BaGa5 (P6/mmm): density against share of Ga replaced by Au

We seek the share of Ga replaced by Au at which BaGa5 (P6/mmm) has a density of 6.2 g/cm³, to within 0.4 g/cm³. The density is calculated with r2SCAN using VASP. Consider only 0, 40, 60, 80 and 100 %, since runs at any other setting are not possible here.

The first run, at 60 %, gives 10.7 g/cm³. Since the value is too high and one run does not fix the direction, a second point is taken at 100 %. It gives 13.4 g/cm³. The last step went the wrong way. The next run is therefore at 0 %, on the other side, and gives 6.0 g/cm³. Since this agrees with the target 6.2 g/cm³ within the tolerance, the search stops here.